The biaxial strain in the (0001) plane at which Al2O3 (R-3c) reaches the wanted maximum zone-centre phonon frequency without LO shift

The maximum zone-centre phonon frequency without LO shift of Al2O3 (R-3c) should come to 737.74 cm⁻¹, within 2.00 cm⁻¹. I searched for the biaxial strain in the (0001) plane that does this, using PBEsol in GPAW 26.7.0. The calculations can only be done at -0.75, 0, +0.75 and +1.5 %, so those are the values to pick from.

The starting point was 0 %, which gave 732.38 cm⁻¹. That was below the target, and one run can't show the direction. A second run at +1.5 % gave 711.05 cm⁻¹. The last step moved away from the target. Next was -0.75 %, in the other direction. That gave 744.32 cm⁻¹. Between -0.75 % and 0 % there is no other setting. The target of 737.74 cm⁻¹ is between their results, yet neither is within the tolerance. So I stop here. The closest is 0 %, at 732.38 cm⁻¹. Interpolating gives about -0.34 %.

All runs are in the table below, first to last.

| strain (%) | max. phonon at Γ, no LO shift (cm⁻¹) |
|---|---|
| 0 | 732.38 |
| 1.5 | 711.05 |
| -0.75 | 744.32 |